We search for the strain along [0001] under uniaxial stress that brings the volume per atom of Li3N (P6/mmm) to 11.102 Å³ within 0.010 Å³, using BLYP in Quantum ESPRESSO 7.5. We can run calculations only at -1, -0.5, 0, +0.5 and +1 %.

Starting at 0 %, the result is 11.176 Å³.
The current result is too high, and stretching a crystal usually gives it more volume. The search therefore tries −0.5 % next and obtains 11.124 Å³.
That moves toward the target but falls short, so we continue to −1 % and get 11.074 Å³.
This search ends without a qualifying setting. The neighbouring settings −1 % and −0.5 % bracket the target of 11.102 Å³, and neither falls within the tolerance. The closest result belongs to −0.5 %, at 11.124 Å³. Linear interpolation between the two results gives about −0.72 % for the target.

For reference, the table lists each run described above in order of execution.

```json
[
  {"strain (%)": 0, "volume per atom (Å³)": 11.176},
  {"strain (%)": -0.5, "volume per atom (Å³)": 11.124},
  {"strain (%)": -1, "volume per atom (Å³)": 11.074}
]
```